I was looking for one among 13 crystals that contain copper with a maximum zone-centre phonon frequency without LO shift of 525 cm⁻¹, to within 10 cm⁻¹. Each candidate was calculated in turn in VASP 6.6.1 using SG4.

The mean nearest-neighbour distance of each candidate was already known from earlier calculations:

```json
[
  {"candidate": "InCuSe2", "structure": "I-42d", "mean nearest-neighbour distance (Å)": 2.449},
  {"candidate": "InCu2BSe4", "structure": "I-4", "mean nearest-neighbour distance (Å)": 2.223},
  {"candidate": "CuAgPdSn", "structure": "Pmmm", "mean nearest-neighbour distance (Å)": 2.758},
  {"candidate": "ZnCu2GeSe4", "structure": "I-42m", "mean nearest-neighbour distance (Å)": 2.386},
  {"candidate": "CoCuAgSn", "structure": "Pmmm", "mean nearest-neighbour distance (Å)": 2.636},
  {"candidate": "CuAgAuSn", "structure": "Pmmm", "mean nearest-neighbour distance (Å)": 2.861},
  {"candidate": "ScCuSe2", "structure": "I-42d", "mean nearest-neighbour distance (Å)": 2.446},
  {"candidate": "Ba2Cu2O3", "structure": "C2/m", "mean nearest-neighbour distance (Å)": 1.988},
  {"candidate": "Ga3CuP2Te2", "structure": "P-4m2", "mean nearest-neighbour distance (Å)": 2.429},
  {"candidate": "AlCuTe2", "structure": "Pmn2_1", "mean nearest-neighbour distance (Å)": 2.543},
  {"candidate": "Ga3CuP2Se2", "structure": "P-4m2", "mean nearest-neighbour distance (Å)": 2.358},
  {"candidate": "Sc2GaCu", "structure": "P4/mmm", "mean nearest-neighbour distance (Å)": 2.838},
  {"candidate": "Ga3CuP2S2", "structure": "P-4m2", "mean nearest-neighbour distance (Å)": 2.307}
]
```

For crystals that contain copper, a larger mean nearest-neighbour distance had mostly gone with a lower maximum zone-centre phonon frequency without LO shift in earlier results. I chose candidates with that in mind.

The search began with CoCuAgSn, for which I got 221 cm⁻¹.

Since the value was too low, I went for Ga3CuP2S2, with a smaller mean nearest-neighbour distance of 2.307 Å. It came out at 384 cm⁻¹.

Joining the last two results with a straight line gave about 2.022 Å for the mean nearest-neighbour distance needed. I picked Ba2Cu2O3 (1.988 Å), the nearest one left, and got 758 cm⁻¹.

From a linear estimate based on the last two results, the target corresponded to a mean nearest-neighbour distance of roughly 2.187 Å. The closest remaining candidate was InCu2BSe4, at 2.223 Å, which gave 538 cm⁻¹.

After four runs, I stopped the search with nothing found. The target was 525 cm⁻¹. The results and the search rule put the wanted mean nearest-neighbour distance between 2.223 Å and 2.307 Å, and no candidate left untried had a mean nearest-neighbour distance there. The nearest we got was InCu2BSe4, with 538 cm⁻¹.